We're searching for the biaxial strain in the (001) plane that gives LaPd2As2 (I4/mmm) a density of 8.77 g/cm³, plus or minus 0.02 g/cm³, by running PBEsol in VASP at several settings. The set of possible runs is limited to 0, +1.5, +3 and +4.5 %.

Our first setting is +1.5 %, and it gives 8.66 g/cm³. The current value is too low. It is known that stretching a crystal usually lowers its density. Following that, the next setting is 0 %, with a result of 8.76 g/cm³. That meets the target of 8.77 g/cm³ within the tolerance. The search took two runs in total.